This search looks for the pressure that brings the maximum atomic spin moment of CrNiSe2 (P-3m1) to 3.163 μB, to within 0.006 μB, using HSE06 in the unnamed code. The crystal structures used here had previously been brought to equilibrium with PBEsol. Runs are available at 0, 2.5, 5 and 7.5 GPa and at no other settings.

At 7.5 GPa, the opening run comes out at 3.124 μB. The search began at the edge of the range, where the result turned out too low. That narrowed the options to settings on one side only, and the following run, with 5 GPa, gives 3.163 μB. The result sits close enough to the target to count as a hit, and the search finishes after two runs.